### Matching a wanted minimum direct gap within a set of crystals that contain gallium

Among 13 crystals that contain gallium, one with a minimum direct gap of 0.415 eV, within 0.100 eV, is sought. Calculations with PBEsol in Quantum ESPRESSO 7.5 are run one candidate at a time.

Earlier calculations report the mean nearest-neighbour distance for all candidates. The values are collected in the following table.

```
candidate          mean nearest-neighbour distance (Å)
ScGaN2 (P4/nmm)                                   2.06
AlGa5P6 (P31m)                                    2.35
AlGa6As4P3 (R3m)                                  2.39
GaN (NiAs type)                                   2.13
TaNb3Ga4O16 (C2)                                  1.92
GaIn2AsP2 (P3m1)                                  2.47
AlGa2InP4 (P-42m)                                 2.39
AlGa4As4P (I-4m2)                                 2.43
V2GaInO8 (P-1)                                    1.81
GaAl3N4 (I-42m)                                   1.90
Ga5InN6 (P31m)                                    1.96
Al5Ga5C6N2 (P3m1)                                 1.95
AlGa2Sb3 (P3m1)                                   2.65
```

For crystals that contain gallium, earlier results link the mean nearest-neighbour distance and the minimum direct gap. A larger mean nearest-neighbour distance mostly means a smaller minimum direct gap. The choice of candidates follows this rule.

1. First, AlGa4As4P is calculated. The result is 0.907 eV.
2. Since the value is too high, we move to a larger mean nearest-neighbour distance. The candidate is AlGa2Sb3 (2.65 Å), which gives 0.264 eV.
3. This is under the target. Next is GaIn2AsP2, with a smaller mean nearest-neighbour distance of 2.47 Å. The result is 0.352 eV.

The result is close enough to the target of 0.415 eV. This crystal is the answer, found after three runs.